Here the question is at what biaxial strain in the (010) plane the volume per atom of Hf3Se2S4 (Cm) comes to 21.832 Å³ within 0.030 Å³, and it is answered by SevenNet-0+D3(BJ) calculations run in SevenNet. Runs are restricted to -1, -0.5, 0, +0.5 and +1 %.

The first run, at 0 %, gives 22.163 Å³. The value obtained so far is too high. Since stretching a crystal usually gives it more volume, the next run uses −1 %, which gives 21.819 Å³. With 21.819 Å³ at −1 %, the target is met after two runs. Exactly 21.832 Å³ would correspond to about −0.962 %, as interpolation between the runs shows.